### Selecting one of the films with (11-20) faces that contain nitrogen by its electron affinity

Among 12 films with (11-20) faces that contain nitrogen, one was sought whose electron affinity came to 2.99 eV, to within 0.08 eV. The candidates were calculated one by one with LDA, using CP2K 2026.2. The atomic positions and cells had been relaxed with PBEsol before the present calculations were made.

Earlier calculations had already given the band gap for every candidate. These values are collected below.

| candidate | crystal structure | film | band gap (eV) |
|---|---|---|---|
| YScIn2N4(11-20) | R-3m | 6.7 Å | 0.3 |
| Al2PN(11-20) | P3m1 | 3.5 Å | 2.6 |
| MgGeN2(11-20) | R3m | 4.8 Å | 0.6 |
| NaSnN(11-20) | P6_3mc | 8.3 Å | 0.6 |
| GaAlN2(11-20) | P3m1 | 9.4 Å | 2.3 |
| B2PN(11-20) | P3m1 | 5.8 Å | 0.8 |
| AlGaAsN(11-20) | P3m1 | 5.3 Å | 0.8 |
| AlN(11-20) | wurtzite | 7.8 Å | 2.8 |
| HgSnN2(11-20) | P3m1 | 5.3 Å | 0.2 |
| AlGa2N3(11-20) | P3m1 | 6.3 Å | 1.9 |
| GaInN2(11-20) | P3m1 | 5.0 Å | 0.6 |
| YScAlN3(11-20) | P3m1 | 6.4 Å | 1.3 |

In choosing among the candidates, use was made of earlier results for films with (11-20) faces that contain nitrogen: those with a larger band gap had mostly shown a smaller electron affinity. The search began with Al2PN(11-20), which gave 3.28 eV. As the value was above the target, AlN(11-20) was calculated next, having a larger band gap, 2.8 eV. It gave 3.07 eV. The crystal examined last was accordingly the one being looked for.